Adjusting the pressure to reach a set entropy at 298 K in Ca (fcc)

The aim was to find the pressure for which Ca (fcc) has an entropy at 298 K of 35.4 J/(K·mol of atoms), to a tolerance of 0.3 J/(K·mol of atoms). Calculations were carried out with PET-OMAD-S in UPET. Runs are available at 0, 1.5, 3 and 6 GPa and at no other settings.

At 0 GPa, the initial run gave a value of 41.8 J/(K·mol of atoms). An extreme setting was used for the first run, and its value exceeded the target. The remaining candidates therefore all lay to one side of it. Moving to 3 GPa gave 38.1 J/(K·mol of atoms). A straight line through the last two points reaches the target at about 5.2 GPa. The nearest available setting is 6 GPa, which gave 35.4 J/(K·mol of atoms). The result is within the tolerance, and no further runs were needed. In total the search took three runs.